This entry tracks a search over biaxial strain in the (100) plane for TiMoSi4 (Amm2). The target is a density of 4.91 g/cm³ within 0.01 g/cm³, and each run uses SevenNet-l3i5 in SevenNet. We can run at -2.4, -1.2, 0, +1.2 and +2.4 %, with nothing in between.

Starting point −1.2 % yields 5.01 g/cm³. With the value too high and the fact that stretching a crystal usually lowers its density, 0 % is the next setting to run. It yields 4.98 g/cm³. Fitting a straight line to the last pair of runs points to about +2.8 %. At +2.4 %, the nearest setting on offer, the result is 4.91 g/cm³. This meets the tolerance. Search finished.